For CdTe (zinc blende), we look for the thickness of a film with (110) faces that brings the minimum direct gap to 2.025 eV, allowing a tolerance of 0.040 eV. Each run is an LDA calculation in PySCF. The crystal structures used here had been relaxed beforehand with PBE. Keep in mind that runs are possible at 4.7, 7, 9.4 and 11.7 Å and at no other settings.

At 11.7 Å, the first calculation yields 1.209 eV. Since the first run sat at an extreme setting and gave too low a value, only one direction is left to search. The next run used 9.4 Å. It gave 1.374 eV. The last step went the right way but not far enough, so we go further, to 7 Å. This gives 1.481 eV. That step helped, though not enough, so we continue to 4.7 Å. The result there is 2.036 eV. Since this falls within the tolerance, the search ends after four runs.